# Searching films that contain sulfur for a chosen electron affinity

To find an electron affinity of 4.2 eV, within 0.1 eV, among 12 films that contain sulfur, we evaluate the candidates one at a time with PBE in Quantum ESPRESSO 7.5.

For each candidate, earlier calculations already provide the band gap. The following table summarises these values.

| candidate | crystal structure | film | band gap (eV) |
|---|---|---|---|
| Na4SnS4(001) | P-42_1c | 7.0 Å | 2.06 |
| Pb5TeS4(100) | C2/m | 12.4 Å | 0.81 |
| Zn3Cd2SeS4(11-20) | R3m | 8.0 Å | 1.98 |
| AgBiS(010) | Pnma | 4.4 Å | 0.48 |
| CdHgSeS(11-20) | R3m | 8.6 Å | 1.01 |
| AlCuS2(110) | I-42d | 3.8 Å | 2.59 |
| SnPb2Se2S(11-20) | P3m1 | 6.5 Å | 0.52 |
| Na2Bi2TeS3(010) | Cm | 4.2 Å | 2.06 |
| Cd5Te3S2(110) | – | 12 Å, S at the surface | 0.79 |
| Si5Te2S8(110) | – | 10 Å, Te at the surface | 1.63 |
| MgZn3SeS3(11-20) | R3m | 7.9 Å | 2.46 |
| La2Se2S(11-20) | P-6m2 | 9.3 Å | 1.25 |

Among films that contain sulfur, a larger band gap mostly goes with a smaller electron affinity, as earlier results show. The search uses this to pick candidates.

A calculation for Na4SnS4(001), the first candidate, yields 3.8 eV. That is too low, so the next candidate has a smaller band gap: Si5Te2S8(110), at 1.63 eV. It gives 4.1 eV. The search therefore ends with this crystal, after two runs.